For CdZnS2 (P-4m2), the aim was to find the share of S replaced by Se at which the mean nearest-neighbour distance came to 2.48 Å, to within 0.01 Å. This was done by calculations with PBE, using VASP. Only the settings 0, 25, 50, 75 and 100 % were open to calculation.

Starting at 100 %, the calculation gave 2.55 Å. The first run used the extreme setting at one end of the available range, and its value was already too high. Only settings on one side of it could therefore bring the value down, and the next run used 50 %, which gave 2.46 Å.

Because the target fell between the results obtained at 50 % and 100 %, the following run was made at 75 %. It gave 2.48 Å. It fell within the tolerance, so the search stopped at this point.